# Search for a target minimum direct gap among crystals of three elements

Target: a minimum direct gap of 0.50 eV (tolerance 0.10 eV) among 13 crystals of three elements. I run revTPSS in VASP 6.6.1 on one candidate after another.

Table of volume per atom for the candidates, taken from earlier calculations:

```
candidate	structure	volume per atom (Å³)
ScBiO3	R-3c	13.257
AgHF2	R-3m	14.168
BaTiO3	cubic perovskite	12.953
Ca2Ta2O7	Fd-3m	13.102
Ga3InAs4	P-43m	24.224
ZrSi3O8	C2/m	9.049
Al3Sb2As	P3m1	27.263
Si3SnC4	P3m1	11.698
B2PN	P3m1	8.772
Al2SbP	P3m1	24.725
ScAl2N3	P3m1	11.863
CuScO2	P6_3/mmc	12.943
Sc2AlN3	P-3m1	10.468
```

For crystals of three elements, earlier results suggest that the minimum direct gap is mostly smaller where the volume per atom is larger. I pick candidates on that basis.

Run 1 is ZrSi3O8, giving 3.16 eV. Too high. I switch to a larger volume per atom, choosing Al2SbP at 24.725 Å³: 0.46 eV. That is the one. I stop here.